The minimum optical phonon frequency of WS2 (P6_3/mmc) should reach 16.65 cm⁻¹ within 0.40 cm⁻¹. The shear strain between [0001] and [1-100] is varied to find the point. Method: rVV10, program: VASP 6.6.1. The choice is limited to 0, +2.25, +4.5 and +6.75 %. Runs at other settings are not possible.

The first run is at 0 %. It gives 25.34 cm⁻¹. Run one was at an extreme setting. The value was above the target. Only one direction is left to search. +4.5 % was tried next. Result: 19.97 cm⁻¹.

Drawing a straight line through the two latest runs points to about +7.3 %. So the next run is at +6.75 %, which gives 16.40 cm⁻¹. This is close enough. The search is complete after three runs.

All runs are listed below in the order they were made.

<table>
<tr><th>strain (%)</th><th>min. optical phonon at Γ (cm⁻¹)</th></tr>
<tr><td>0</td><td>25.34</td></tr>
<tr><td>4.5</td><td>19.97</td></tr>
<tr><td>6.75</td><td>16.40</td></tr>
</table>